Finding the biaxial strain in the (001) plane that gives Ta3NbC4 (Cmmm) a desired density

Suppose we need the density of Ta3NbC4 (Cmmm) to be 12.432 g/cm³, within 0.030 g/cm³. Calculations with PBEsol in GPAW tell us which biaxial strain in the (001) plane achieves this. Calculations are available only at the following settings: 0, +1, +2 and +3 %.

We begin at 0 % and obtain 12.943 g/cm³.

The value so far is too high. Since stretching a crystal usually lowers its density, the next setting to try is +1 %, which gives 12.768 g/cm³.

The last two runs, joined by a straight line, suggest about +2.9 %. We therefore try +3 %, the nearest available setting, which gives 12.429 g/cm³.

With that, the target is met within the tolerance, and the search ends.

The following table gathers the runs described in this section, arranged in the order in which they were performed.

```
strain (%)  density (g/cm³)
0                    12.943
1                    12.768
3                    12.429
```